At which pressure does the c-axis Drude plasma energy of Y2C (R-3m) reach 2.21 eV, within 0.02 eV? Calculations with PBEsol in the unnamed plane-wave code answer this. Runs are available only at 0, 1.5, 3, 4.5 and 6 GPa.

The run at 0 GPa comes first and gives 1.78 eV. With the first run at an extreme setting and its value too low, the search can only continue to one side. 3 GPa gives 2.06 eV. A linear estimate from the last two runs puts the target at about 4.6 GPa, so we run the closest setting, 4.5 GPa, and get 2.14 eV. From a straight line through the last two runs, the estimate is 5.8 GPa. The run at 6 GPa, nearest to it, gives 2.22 eV. The result is within tolerance, which ends the search after four runs.